To find which of 14 gold-doped crystals has a substitution energy of 0.9 eV, within 0.2 eV, we run PET-OMat-S+D3(BJ) calculations in UPET 0.3.1 on one candidate at a time.

From earlier calculations we already know the distance to the site's neighbours for each candidate:

```
candidate    crystal structure                      defect  mean distance to neighbours (Å)
MgZnGeO4                  Imma  Au-doped, cell of 28 atoms                            2.268
MgCl2                CdI2 type  Au-doped, cell of 27 atoms                            2.630
SiC                zinc blende  Au-doped, cell of 54 atoms                            2.095
Zn2Sn2SbAs3                 C2  Au-doped, cell of 32 atoms                            2.549
TiPtGe            half-Heusler  Au-doped, cell of 24 atoms                            2.611
Ti5Pd3Si8                   Pm  Au-doped, cell of 32 atoms                            2.647
Zn2GeSnO6                   R3  Au-doped, cell of 40 atoms                            2.152
ScZnInO4                   R3m  Au-doped, cell of 28 atoms                            2.252
Cd2SeS                    P3m1  Au-doped, cell of 36 atoms                            2.552
InCdAgSe3                   Cm  Au-doped, cell of 36 atoms                            2.617
ZnO                zinc blende  Au-doped, cell of 32 atoms                            2.291
Rb2MnS2                   Ibam  Au-doped, cell of 30 atoms                            2.754
CdHgSeS                    R3m  Au-doped, cell of 28 atoms                            2.538
PtI2                       P-1  Au-doped, cell of 36 atoms                            2.756
```

Earlier results show a rule for gold-doped crystals: if the distance to the site's neighbours is larger, the substitution energy is mostly lower. The choice follows this rule.

First comes Au-doped PtI2: 0.3 eV. Since the value is too low, the next candidate has a smaller distance to the site's neighbours: Au-doped Ti5Pd3Si8 with 2.647 Å, giving 1.5 eV. A straight line through the last two results puts the target at a distance to the site's neighbours of about 2.701 Å. Of the crystals left, Au-doped Rb2MnS2 (2.754 Å) comes nearest, and it gives 0.9 eV. So this is the crystal we wanted, found after three runs.